Among 8 crystals of two elements, we searched for one with a Debye temperature of 166 K, within 20 K, calculating the Debye temperature with vdW-DF3-opt2 in Quantum ESPRESSO for one candidate at a time. Each candidate is listed below together with its known mean atomic mass.

| candidate | mean atomic mass (u) |
|---|---|
| CuO (rock salt) | 39.77 |
| HgSe (zinc blende) | 139.78 |
| ZrN (rock salt) | 52.62 |
| MgB2 (P6/mmm) | 15.31 |
| ZnO (rock salt) | 40.69 |
| CdSe (zinc blende) | 95.69 |
| Zr3C2 (P-3m1) | 59.54 |
| Si5Sn (I-4m2) | 43.19 |

For crystals of two elements, earlier results indicated that the Debye temperature was mostly lower when the mean atomic mass was higher. The choice of candidates followed this trend.

For ZnO, calculated first, the Debye temperature came out as 490 K. As the result was too high, CdSe followed, with a higher mean atomic mass of 95.69 u. It gave 175 K. This value fell within the tolerance, so the crystal was accepted and the search was concluded.